Calculations with r2SCAN in the unnamed plane-wave code determine at which pressure the lattice parameter a of Rb2O (antifluorite) comes to 6.67 Å within 0.01 Å. The available settings are limited to 0, 0.5, 1, 1.5 and 2 GPa.

The search begins at 0 GPa, which gives 6.75 Å.

The current value is too high. Since pressure usually shortens the lattice parameters, the next run uses 0.5 GPa and gives 6.71 Å.

A linear estimate from the last two runs places the target near 1.00 GPa. We run the closest available setting, 1 GPa, and obtain 6.67 Å.

This value is within the tolerance, which ends the search.